The question taken up next concerns AlFe (CsCl type): which pressure gives it a mean nearest-neighbour distance of 2.49 Å, to within 0.01 Å? It is settled by calculations with CHGNet 0.3.0 in the chgnet package. Calculations are available at 0, 2.5, 5 and 7.5 GPa and at no other settings.

Starting at 5 GPa gives a value of 2.46 Å. It is known that pressure usually brings the atoms closer together. Given a value that is too low, the search turns to 0 GPa, where the result is 2.49 Å. This lies within the tolerance of the target, and the search ends after two runs.